The question here is which of 9 crystals that contain gallium has an effective electron mass of 0.582 mₑ, within 0.020 mₑ. I calculated the effective electron mass for one candidate at a time with AK13 in VASP. All structures had first been relaxed using r2SCAN.

For each candidate, the band gap was already available from earlier calculations. These values are as follows.

| candidate | structure | band gap (eV) |
|---|---|---|
| AlGa2As2P | Imm2 | 2.2 |
| AlGaIn2Sb4 | R3m | 0.3 |
| AlGa3InAs5 | R3m | 1.0 |
| AlGa3InN5 | R3m | 1.5 |
| AlGa3InP5 | R3m | 2.0 |
| SrGa2Ge2O8 | P-3 | 4.8 |
| Ga3B2P5 | R3m | 1.2 |
| SrAlGaGe2O8 | P3 | 5.3 |
| AlGa3InSb5 | R3m | 0.4 |

Earlier results show a tendency among crystals that contain gallium: a larger band gap mostly goes with a larger effective electron mass. This served as a guide for the choice. A first calculation for AlGa3InN5 gave 0.221 mₑ. This is too low, so I turned to a crystal with a larger band gap: SrGa2Ge2O8, whose band gap is 4.8 eV. It gave 0.592 mₑ. With this result inside the tolerance, this crystal is the one sought, found after two runs.